**Search among crystals of space group P4/nmm for a set formation energy**

This entry records a search among 10 crystals of space group P4/nmm for one with a formation energy of −1.3419 eV/atom, within 0.0800 eV/atom. Candidates are calculated one after another with PET-MAD-S 1.6+D3(BJ), using UPET 0.3.1. Each candidate's mean nearest-neighbour distance is already known from earlier work and is given in the table below.

\begin{tabular}{lr}
\hline
candidate & mean nearest-neighbour distance (Å) \\
\hline
CaPbF4 & 2.27 \\
SrPbF4 & 2.32 \\
NaLiSe & 2.70 \\
LiBeAs & 2.40 \\
BaLiTeF & 2.71 \\
CaBiS2F & 2.50 \\
SrSbSe2F & 2.59 \\
BaPbF4 & 2.38 \\
BaAuTeF & 2.77 \\
KNaSe & 3.06 \\
\hline
\end{tabular}

Candidates are picked using a trend seen in earlier results for crystals of space group P4/nmm, where a larger mean nearest-neighbour distance mostly goes with a higher formation energy.

1. The first calculation, for CaPbF4, gives a formation energy of −3.2508 eV/atom.
2. Since this lies below the target, the next candidate is BaAuTeF, with a larger mean nearest-neighbour distance of 2.77 Å. It gives −2.0993 eV/atom.
3. As the result is too low, the search moves to a larger mean nearest-neighbour distance, choosing KNaSe (3.06 Å). This gives −1.2925 eV/atom.

The search is complete after three runs, as this is the crystal sought.